**Tuning the lattice parameter c of YSc4N5 (C2/m) through the share of N replaced by C**

To find the share of N replaced by C at which YSc4N5 (C2/m) attains a lattice parameter c of 7.972 Å, within 0.002 Å, we performed a series of r2SCAN calculations with the unnamed code. Since runs are possible only at 0, 4, 6.67 and 10 %, the answer is restricted to these values.

An initial calculation at 10 % yields 7.994 Å.

With the first run at the edge of the range giving too high a value, the search could continue in one direction only, and the run at 4 % then gave 7.973 Å. The result is thus within the tolerance, and the search concluded after two runs in total.